Runs with SevenNet-l3i5 in SevenNet determine at which pressure the change in volume per atom of LiAlSi (half-Heusler) equals -3.749 %, within 0.400 %. Our setup supports runs at 2.5, 5, 7.5 and 10 GPa only.

The search begins at 7.5 GPa, with a result of -9.620 %. The first result falls short of the target, but one point does not fix the direction. A run at 5 GPa gives -6.685 %. A straight line through the last two runs reaches the target at about 2.5 GPa. The nearest available setting is 2.5 GPa, which gives -3.513 %. With the result inside the tolerance around the target of -3.749 %, the search finishes after three runs.